Choosing the pressure for CuBr (Pa-3) to reach a set minimum optical phonon frequency

We want to find the pressure at which CuBr (Pa-3) has a minimum optical phonon frequency of 42.1 cm⁻¹, allowing a tolerance of 0.5 cm⁻¹. The calculations use PET-OMAD-S in UPET. We were able to run the calculations at 0, 2, 4 and 6 GPa, and at no other settings.

Starting at 4 GPa, we obtain 39.2 cm⁻¹.

The first value is too low. A run at 2 GPa is needed to establish the direction, and it gives 42.3 cm⁻¹.

The result is close enough to the target of 42.1 cm⁻¹, and the search stops after two runs.